The question here is the pressure at which the volume per atom of ZrAgTeSe (R3m) comes to 21.2 Å³, within 0.1 Å³. It is answered by calculations with PET-OMAD-S in UPET. Calculations can be done at 0, 2, 4, 6 and 8 GPa and at no other setting.

The search begins at 2 GPa, with a result of 22.2 Å³.

It is known that pressure lowers the volume per atom. With the current value too high, the search continues at 6 GPa, which yields 21.2 Å³.

This is within the tolerance, and the search ends.